Problem: find the biaxial strain in the (001) plane at which the volume per atom of MgNi3C (Pm-3m) reaches 10.32 Å³ within 0.02 Å³. The volume per atom is calculated with PBEsol in the unnamed code. The set of permitted settings is restricted to -3, -2, -1 and 0 %.

Starting at -2 %, the result is 10.45 Å³. Present result: too high. Relevant relation: stretching a crystal usually gives it more volume. Next setting: -3 %. Result at -3 %: 10.31 Å³. The deviation from 10.32 Å³ is within the tolerance. The search is complete after two runs.